Selecting crystals that contain lithium by formation energy

Which of 13 crystals that contain lithium has a formation energy of -1.44 eV/atom, within 0.10 eV/atom? Candidates are calculated one after another with PBE in CP2K. Below, the volume per atom of each candidate is given as found in earlier calculations.

\begin{tabular}{lr}
\hline
candidate & volume per atom (Å³) \\
\hline
LiAlO2 (P4\_12\_12) & 10.722 \\
Li2NbSbO6 (Amm2) & 14.893 \\
Li2GeO3 (Cmc2\_1) & 11.049 \\
Li2Ta2PbO7 (I4/mmm) & 12.186 \\
Li3Sc (Cu3Au type) & 21.710 \\
Na3LiH4 (Pm-3m) & 12.948 \\
LiYTe2 (R3m) & 37.429 \\
LiO (P6\_3/mmc) & 8.334 \\
LiTlSnSb2 (P-4m2) & 36.265 \\
Li4YNbO6 (C2) & 10.527 \\
LiIn2Ru (Heusler) & 17.607 \\
Li6WO6 (R-3) & 10.103 \\
Li2TaNbN4 (C2/m) & 10.575 \\
\hline
\end{tabular}

For crystals that contain lithium, earlier results show that the formation energy is mostly higher where the volume per atom is larger. This rule guides which candidate comes next.

For Li2TaNbN4, the first candidate, the calculation gives -1.07 eV/atom. Too high a value calls for a smaller volume per atom. The candidate LiO, with 8.334 Å³, is calculated next and gives -1.42 eV/atom. The search ends here, since this crystal meets the target of -1.44 eV/atom.